Task: among 16 crystals that contain gallium, find one with an effective electron mass of 0.159 mₑ to within 0.020 mₑ. Candidates are calculated one after another with WC in SIESTA 5.4.2.

Below is the minimum direct gap per candidate, as found in earlier calculations.

| candidate | structure | minimum direct gap (eV) |
|---|---|---|
| GaInO3 | R3c | 1.539 |
| Al3GaSe6 | R3 | 0.748 |
| Sc2GaN3 | I4/mmm | 0.403 |
| AlGa2As2P | P3m1 | 0.967 |
| AlGaIn2O6 | P-6m2 | 1.951 |
| GaCuO2 | R-3m | 1.610 |
| Ga4N3F3 | Cm | 0.832 |
| Y2GaN3 | I4/mmm | 0.685 |
| ScGa2InSe6 | R3 | 0.525 |
| AlGa2InO6 | R3 | 2.548 |
| GaInCu2O4 | P-3m1 | 0.894 |
| ScAlGaInO6 | R3 | 2.892 |
| ScAlGa2O6 | R3 | 3.948 |
| Al3Ga2As4P | Imm2 | 1.220 |
| GaH3NF3 | Aem2 | 5.352 |
| ZnGaTlO4 | R3m | 0.432 |

Among crystals that contain gallium, a larger minimum direct gap mostly goes with a larger effective electron mass in earlier results. We use that to guide the choice.

First candidate: AlGa2InO6, with an effective electron mass of 0.237 mₑ. Since the value exceeds the target, the next candidate is AlGaIn2O6, whose minimum direct gap is smaller at 1.951 eV. Its result is 0.220 mₑ. Too high, so we chose GaInO3, with a smaller minimum direct gap of 1.539 eV. It gives 0.164 mₑ. That settles it: this is the crystal we were looking for.